We look for a crystal among 10 crystals of space group Pmc2_1 with a band gap of 0.266 eV, to within 0.030 eV. Each run covers one candidate, with rVV10 in the unnamed plane-wave code. Earlier calculations give the following volume per atom for the candidates:

| candidate | volume per atom (Å³) |
|---|---|
| GeSnTe2 | 32.0 |
| Pb2SO | 25.1 |
| SnPbSeS | 28.0 |
| Ge2SeS | 23.6 |
| AlInP2 | 23.6 |
| H4SeCN2 | 11.8 |
| GePbSe2 | 27.4 |
| GeSnSe2 | 26.9 |
| Sn2SeS | 27.5 |
| GeSnS2 | 24.0 |

Earlier results for crystals of space group Pmc2_1 show that those with a larger volume per atom mostly have a smaller band gap. This guides the choice.

Starting with GeSnS2, we obtain a band gap of 1.025 eV. Too high. We move to a larger volume per atom and take GeSnTe2 (32.0 Å³), which gives 0.273 eV. The target of 0.266 eV is met, and the search ends with this crystal.